The task is to find, among 12 crystals of space group Cm that contain arsenic, a crystal with a band gap of 1.52 eV, within 0.06 eV. Candidates are calculated one at a time with r2SCAN in the unnamed plane-wave code. The geometries used here had been relaxed with PBEsol. The mean atomic mass of each candidate is already known and is listed below.

| candidate | mean atomic mass (u) |
|---|---|
| Ga3InSbAs3 | 83.81 |
| AlGaIn2As4 | 78.25 |
| AlGa5As3P3 | 57.77 |
| Ta2As3P | 102.94 |
| Ga8In2Sb5As5 | 88.54 |
| Al5In3As8 | 67.42 |
| Ag2As2Te2SeS3 | 79.59 |
| AlGa4SbAs4 | 72.73 |
| Al3In2As2P3 | 55.34 |
| Al3InAs4 | 61.93 |
| Al2In4As3P3 | 69.24 |
| Al3Ga2InAs6 | 65.40 |

Earlier results for crystals of space group Cm that contain arsenic show that a higher mean atomic mass mostly comes with a smaller band gap. This trend guides the choice of candidates.

For Ga8In2Sb5As5, the first candidate, the band gap comes out as 0.00 eV. Since the value falls short of the target, a crystal with a lower mean atomic mass is chosen next. This is AlGa5As3P3, at 57.77 u, which gives 1.55 eV. The result agrees with the target of 1.52 eV within the tolerance. The search ends with this crystal.